### Target elastic constant C12: a search over crystals that contain gallium

Which of 10 crystals that contain gallium has an elastic constant C12 of 32.03 GPa, within 5.00 GPa? We compute the elastic constant C12 one candidate at a time with PET-MAD-S 1.6 in UPET 0.3.1.

From earlier calculations, the candidates have the following formation energies:

| candidate | formation energy (eV/atom) |
|---|---|
| Al2GaBN4 (I-42m) | −1.1644 |
| YSc2Ga2N5 (R-3m) | −1.3105 |
| GaPt3 (Cu3Au type) | −0.4655 |
| KGaIn2 (F-43m) | 0.0002 |
| GaInAs2 (P3m1) | −0.3733 |
| Al3GaSb4 (P-43m) | −0.2512 |
| Al2GaIn2N5 (R3m) | −0.7272 |
| KNaGa3 (I4/mmm) | −0.1968 |
| GaCu2 (I4/mmm) | −0.0732 |
| La2Ga4Pd3Ir (P4mm) | −0.8810 |

Following earlier results for crystals that contain gallium, in which a higher formation energy mostly came with a lower elastic constant C12, the choice is made accordingly. For Al2GaIn2N5, the first candidate, the result is 108.27 GPa. Above the target, hence KNaGa3 next, whose formation energy of −0.1968 eV/atom is higher. Result: 11.30 GPa. A straight line through the last two results puts the target at a formation energy of about −0.3102 eV/atom. Closest among those left is Al3GaSb4 (−0.2512 eV/atom), which gives 38.67 GPa. No untried candidate has a formation energy between −0.2512 eV/atom and −0.1968 eV/atom, the range indicated by the results and the search rule. The search therefore ends after three runs without a match, with Al3GaSb4 closest at 38.67 GPa.